The question is which of 13 crystals of space group P4mm has a formation energy of -2.52 eV/atom, within 0.10 eV/atom. We calculate the formation energy one candidate at a time, with r2SCAN in VASP. From earlier calculations we already know the mean nearest-neighbour distance of every candidate. They are collected here.

| candidate | mean nearest-neighbour distance (Å) |
|---|---|
| CsTlICl | 3.2371 |
| SrCaTi2O6 | 2.0753 |
| TiIr3Ru3Mo | 2.6915 |
| NbRu2Mo | 2.5884 |
| CaZrPb2O6 | 2.1508 |
| Rb2Cu2TeSe | 2.9123 |
| SrTi2SnO6 | 2.0088 |
| Al2CuPt | 2.5788 |
| BaSrTaSnO6 | 2.1946 |
| Ti2SnPb3O9 | 2.0562 |
| TiNbCu2 | 2.5936 |
| Hf3WCN3 | 2.1807 |
| TiCuRuW | 2.5859 |

In earlier results for crystals of space group P4mm, the mean nearest-neighbour distance and the formation energy mostly rise together: a larger mean nearest-neighbour distance tends to come with a higher formation energy. This informs which candidate we take.

We start with NbRu2Mo, which gives 0.06 eV/atom.

That is too high, so we turn to a crystal with a smaller mean nearest-neighbour distance: Ti2SnPb3O9, whose mean nearest-neighbour distance is 2.0562 Å. It gives -2.24 eV/atom.

Too high. The next candidate, SrTi2SnO6, has a smaller mean nearest-neighbour distance of 2.0088 Å and gives -2.94 eV/atom.

After three runs, the search ends without a match. Going by the results so far and the rule we used to guide the search, the crystal we want should have a mean nearest-neighbour distance between 2.0088 Å and 2.0562 Å. None of the untried candidates lies in that interval. The closest result was that of Ti2SnPb3O9, at -2.24 eV/atom.